This entry documents a search for the biaxial strain in the (10-10) plane at which HfZn2SnO6 (R3) attains a minimum direct gap of 2.41 eV (tolerance 0.01 eV), using PBE in the unnamed plane-wave code. Results exist for the settings -1.6, -0.8, 0, +0.8 and +1.6 % only. Intermediate settings were not computed.

The run at -0.8 %, the first of the series, gives 2.55 eV. The value is higher than required. A second run, at -1.6 %, is needed to see which way it changes, and it gives 2.58 eV. Moving in that direction led away from the target. The next calculation, at 0 %, gives 2.51 eV. From the last two points, a linear estimate puts the target at roughly +2.29 %. The nearest setting is +1.6 %, where the result is 2.41 eV. The search therefore ends, having required four runs in total.

For reference, every run described above is collected in the table below, in chronological order.

\begin{tabular}{lr}
\hline
strain (\%) & minimum direct gap (eV) \\
\hline
-0.8 & 2.55 \\
-1.6 & 2.58 \\
0 & 2.51 \\
1.6 & 2.41 \\
\hline
\end{tabular}